The question for this entry: at which biaxial strain in the (001) plane does the minimum direct gap of Sc2GaIn3N6 (Cm) reach 1.397 eV, within 0.005 eV? We answer it with LDA calculations in CP2K. We did not relax the structures again here. They come from an earlier relaxation with PBEsol. Only -2.4, -1.2, 0, +1.2 and +2.4 % are available as settings for a run.

Starting point: 0 %, which gives 1.317 eV. We are below the target and do not yet know which way to move. So the next run is at +2.4 %, which gives 1.049 eV. From the last two runs, a straight line predicts the target at roughly -0.7 %. The nearest setting on offer is -1.2 %. It yields 1.384 eV. The last step went the right way but not far enough, so we go further, to -2.4 %. It gives 1.397 eV. That meets the target of 1.397 eV within the tolerance, so no further runs are needed.